For Si5SnC6 (P3m1), we want the biaxial strain in the (0001) plane at which its effective electron mass equals 0.469 mₑ within 0.005 mₑ. Runs with TPSS in VASP settle this. All structures used here had first been relaxed with PBE. Calculations were possible only at -2.4, -1.6, -0.8 and 0 %.

We start at 0 %, which gives 0.442 mₑ.

With the first run at an extreme setting and its value too low, every remaining setting lies on one side of it. Of these, we take -1.6 % next, and it gives 0.499 mₑ.

From the last two runs, a linear estimate gives about -0.76 %. We take the nearest available setting, -0.8 %, and obtain 0.470 mₑ.

Since the result now agrees with the target within the tolerance, no further runs are needed.

The table below lists all the runs described above, in the order in which they were made.

```
strain (%),electron mass (mₑ)
0,0.442
-1.6,0.499
-0.8,0.470
```